Which of 9 crystals of space group Imm2 has a band gap of 0.215 eV, within 0.030 eV? We calculate the band gap candidate by candidate with PBEsol in VASP 6.6.1.

Each candidate comes with a known mean atomic mass, as listed here:

```
candidate      mean atomic mass (u)
YSc2GaN4                      38.07
Al2CoPt2                     100.61
Cu2GeSe3                      72.77
Zn2CrGe2                      65.60
BaSr2CaZr4O12                 45.48
TaNbGe2BiSb                  124.98
Al3GaSbAs3                    62.15
Ge3Pb5O8                      86.37
Ba3SrNi4O8                    53.90
```

Among crystals of space group Imm2, a higher mean atomic mass has mostly gone together with a smaller band gap in earlier results, and the search makes use of this.

The search opens with YSc2GaN4. Its band gap is 0.281 eV.

The result lies above the target. We move to a higher mean atomic mass and choose Ba3SrNi4O8 (53.90 u), which yields 0.271 eV.

To lower the result, we pick Al3GaSbAs3, whose mean atomic mass is higher at 62.15 u. The calculation gives 0.208 eV.

That is within the tolerance, so the search has found its crystal.